Strain along [010] under uniaxial stress as a control of the uniaxial stress in SiC (Imm2)

Using PBEsol in GPAW 26.7.0, we search for the strain along [010] under uniaxial stress at which SiC (Imm2) has a uniaxial stress of 2.9 GPa, to within 0.6 GPa. Calculations are available only at -1.5, -0.75, +0.75 and +1.5 %.

Starting at +1.5 %, we obtain 5.7 GPa. It is known that more stretching needs more tensile stress. As the result was too high, the search moved to -0.75 % and obtained -3.0 GPa. A straight line through the last two runs reaches the target at about +0.78 %. The nearest available setting, +0.75 %, gives 2.8 GPa. The target of 2.9 GPa is thus met within the tolerance, and the search stops here.